We want a lattice parameter c of 9.883 Å for LiS (P6_3/mmc), within 0.030 Å. The setting to change is the share of S replaced by Se. All runs are r2SCAN+rVV10 calculations in VASP. The available settings are 0, 25, 50, 75 and 100 %. Runs at any other setting are not possible.

We begin with 75 % and obtain 10.025 Å. The value is too high. We do not yet know the direction, so a second run is made at 100 %. The result is 10.176 Å. The linear estimate from the last two runs is about 51 %. The closest setting we can use is 50 %. There the result is 9.872 Å. That is within the tolerance, so the search stops here.

The following table collects the runs described above. The first run made is at the top.

```json
[
  {"share replaced (%)": 75, "c (Å)": 10.025},
  {"share replaced (%)": 100, "c (Å)": 10.176},
  {"share replaced (%)": 50, "c (Å)": 9.872}
]
```